Which biaxial strain in the (001) plane brings the mean nearest-neighbour distance of AlCuSe2 (I-42d) to 2.453 Å within 0.001 Å? PBE runs in GPAW decide it. Only -1.5, 0, +1.5 and +3 % are available as settings.

The first setting, 0 %, gives 2.435 Å. So far the value is too low. It is known that stretching a crystal usually moves its atoms apart, so the next run uses +1.5 % and gives 2.443 Å.

The last two points, joined by a straight line, give about +3.4 %. Closest available is +3 %, giving 2.452 Å. This lies within tolerance. No further runs are needed.